Among 9 crystals of space group R-3m that contain chlorine, one with a band gap of 1.7 eV (tolerance 0.2 eV) is sought. Each candidate is calculated separately, vdW-DF-cx in SIESTA.

Each candidate's volume per atom is already known from earlier calculations, as listed below.

| candidate | volume per atom (Å³) |
|---|---|
| CoCl2 | 19.80 |
| ZrNCl | 17.11 |
| K5ICl4 | 33.67 |
| CdCl2 | 24.66 |
| NiCl2 | 19.26 |
| PdCl2 | 20.09 |
| Li4PCl | 18.57 |
| K2BrCl | 33.75 |
| MnCl2 | 22.32 |

The choice of candidates follows a trend seen earlier for crystals of space group R-3m that contain chlorine. Those with a larger volume per atom mostly have a larger band gap.

Starting with CdCl2: 3.5 eV. Above target. Next is Li4PCl, with a smaller volume per atom of 18.57 Å³: 0.7 eV. A linear estimate puts the target at a volume per atom of about 20.75 Å³. PdCl2 comes nearest with 20.09 Å³ and yields 0.0 eV. PdCl2 does not follow the trend in volume per atom and moves away from the target. Proceeding with the remaining candidates. To bring the value up, MnCl2 is chosen for its larger volume per atom (22.32 Å³). Result: 1.8 eV. This crystal matches the target within the tolerance, which ends the search after four runs.